### A crystal with a target band gap among crystals of space group R3

This section asks which of 12 crystals of space group R3 reaches a band gap of 0.57 eV, to within 0.10 eV. Candidates are calculated one by one with r2SCAN in VASP.

The table below lists the mean nearest-neighbour distance for each candidate. The values come from earlier calculations.

| candidate | mean nearest-neighbour distance (Å) |
|---|---|
| PtBiSb | 2.7253 |
| ScInBi2O6 | 2.1323 |
| Ga5InN6 | 1.9655 |
| Hg3SeS2 | 2.5854 |
| Si3Sn3N8 | 1.8017 |
| PdPt3Te5Se3 | 2.6522 |
| V2MnRuO6 | 1.9610 |
| AlIn5N6 | 2.0433 |
| ZnCuSn2O6 | 2.0240 |
| AlCoBi2O6 | 1.9891 |
| In7As6P | 2.6151 |
| CsCdP3O6 | 1.7625 |

Among crystals of space group R3, a larger mean nearest-neighbour distance mostly goes with a smaller band gap, as earlier results show. The search uses this to choose the next candidate.

The search starts with AlCoBi2O6, which gives 1.49 eV. The result is above the target. The next candidate, AlIn5N6, has a larger mean nearest-neighbour distance of 2.0433 Å and gives 0.63 eV. The result meets the target of 0.57 eV within the tolerance. This crystal is the one sought, and the search ends after two runs.